# A search among crystals of space group P2/m that contain oxygen for a crystal with a given shear modulus

Which of 16 crystals of space group P2/m that contain oxygen has a shear modulus of 58.13 GPa, within 3.00 GPa? We answer this by calculating one candidate at a time with MACE-MPA-0 in MACE 0.3.16.

The following table gives, for each candidate, the formation energy as found in earlier calculations.

| candidate | formation energy (eV/atom) |
|---|---|
| Y4SbClO4 | -2.9741 |
| LaYCu2O4 | -2.4809 |
| TiTa3O8 | -2.8919 |
| HfCd4SnO8 | -1.8386 |
| HfGeSn2O8 | -2.2442 |
| LiLaZrTiO6 | -3.1687 |
| Mg4SiSnO8 | -2.5611 |
| BaSrBi4O12 | -1.5280 |
| Pt3RhO8 | -0.6983 |
| ScIn3Cu4O8 | -1.5721 |
| ZrHfNb2O8 | -2.9885 |
| Cd4SiGeO8 | -1.6060 |
| SrLi8CdB4O12 | -2.3969 |
| Ti3GeO8 | -2.8291 |
| Mg6SO5 | -2.4177 |
| InCu2BiO4 | -1.1214 |

Earlier results for crystals of space group P2/m that contain oxygen show that those with a higher formation energy mostly have a lower shear modulus. This guides the choice of the next candidate. Run 1: Ti3GeO8, which gives 104.45 GPa. Since we are above the target, we move to a higher formation energy. ScIn3Cu4O8, at -1.5721 eV/atom, gives 32.39 GPa. The last two results, on a straight line, point to a formation energy of roughly -2.0211 eV/atom. Among those left, HfCd4SnO8 is closest (-1.8386 eV/atom). Result: 43.48 GPa. Linear estimate from the last two points: a formation energy of about -2.1906 eV/atom. The closest remaining candidate is HfGeSn2O8, at -2.2442 eV/atom, and it yields 95.57 GPa. The search ran for four runs and did not find the wanted crystal. Both the rule that steered it and the results so far call for a formation energy between -2.2442 eV/atom and -1.8386 eV/atom. The list of untried candidates contains no crystal with a formation energy in that range. The closest result was that of HfCd4SnO8, 43.48 GPa.